In this exercise, the minimum direct gap of 14 crystals that contain sulfur is calculated one candidate at a time, using HSE06 in VASP, until one comes within 0.20 eV of 4.09 eV. Before these calculations, all structures were relaxed using PBEsol.

The following table gives the known mean atomic mass for each candidate.

| candidate | structure | mean atomic mass (u) |
|---|---|---|
| SnSO | P2_13 | 56 |
| NaLaS2 | I4_1/amd | 57 |
| MgZnHgS3 | P3m1 | 64 |
| Hg4SeS3 | P3m1 | 122 |
| AlAgS2 | I-42d | 50 |
| BaAg2S2 | P-3m1 | 83 |
| Zn3Hg3SeS5 | P3m1 | 86 |
| TaCu3S4 | P-43m | 62 |
| BaCuSF | P4/nmm | 63 |
| Zn2TeS | R3m | 73 |
| MgS | wurtzite | 28 |
| CuAgS | Cmcm | 68 |
| Mg3Zn3Se5S | P3m1 | 58 |
| PbS | NiAs type | 120 |

To guide the choice, we rely on earlier results for crystals that contain sulfur: where the mean atomic mass is higher, the minimum direct gap is mostly smaller.

1. The search begins with BaAg2S2, for which the result is 2.03 eV.
2. Too low. A lower mean atomic mass should help, so AlAgS2 is next, with a mean atomic mass of 50 u. It gives 3.13 eV.
3. To bring the value up, we pick a crystal with a lower mean atomic mass: MgS, at 28 u. This gives 4.55 eV.

Over three runs, no crystal matched. Taking the results and the search rule together, the mean atomic mass of the crystal sought ought to lie between 28 u and 50 u. No candidate left untried has a value in that range, so the search ends here. The best result was 4.55 eV, for MgS.